**Tuning the band gap of Ca2ClF3 (R3m) by pressure**

For Ca2ClF3 (R3m), the pressure is varied until the band gap comes within 0.02 eV of 6.40 eV, with each setting calculated in VASP 6.6.1 at the PBE level. No setting other than 0, 2, 4 and 6 GPa can be used in a run.

A first calculation at 0 GPa yields 5.92 eV. The first run was made at the extreme setting of the range, and the value obtained there was too low. Only settings on one side remain, so 4 GPa is run next. It gives 6.28 eV. From a linear estimate based on the last two results, the target is expected near 5.3 GPa. The closest setting that can be used is 6 GPa, where 6.41 eV is obtained. The target is thereby met within the tolerance, so no further runs are made.